**Finding the biaxial strain in the (001) plane that gives Cs2SnCl6 (Fm-3m) a target mean nearest-neighbour distance**

The goal is a mean nearest-neighbour distance of 2.7105 Å, within 0.0005 Å, for Cs2SnCl6 (Fm-3m), and the setting we vary is the biaxial strain in the (001) plane. All runs use PBEsol in VASP 6.6.1. The settings open to us are -1, -0.5, 0, +0.5 and +1 %, and no runs are possible in between.

A first run at 0 % comes out at 2.7195 Å.

Our current value is too high. Physics points the way here: stretching a crystal usually moves its atoms apart. Following that, we moved to −1 % and obtained 2.7107 Å. The result is within the tolerance, which completes the search after two runs.